### Screening crystals that contain gallium for a target formation energy

Which of 13 crystals that contain gallium has a formation energy of -0.1246 eV/atom, within 0.0300 eV/atom? Runs with LDA in SIESTA test one candidate at a time. Earlier calculations give the mean nearest-neighbour distance of each candidate. The table lists them.

```
candidate,structure,mean nearest-neighbour distance (Å)
Al3Ga2InAs6,Pm,2.45
Ga4Sb2AsP,P3m1,2.48
AlGa3InSb5,R3m,2.65
GaInAsP,R3m,2.42
BaTiGaIr,F-43m,2.89
Ga2Tl2TeSe3,P3m1,2.62
Ga2BSbAs2,P3m1,2.29
GaBN2,P-6m2,1.68
GaInN2,R-3m,2.18
GaIn,CsCl type,3.04
Al3GaIn4Se5S3,Pm,2.45
Sc2Ga2InN5,Imm2,2.14
Ga2GeSe4,R-3m,2.60
```

Guide for the search: in earlier results for crystals that contain gallium, the formation energy is mostly higher where the mean nearest-neighbour distance is larger.

Run 1 is for Al3Ga2InAs6. It gives -0.3858 eV/atom. Below the target. Next candidate: AlGa3InSb5, with a larger mean nearest-neighbour distance of 2.65 Å. Result: -0.1136 eV/atom. This crystal meets the target. The search is complete.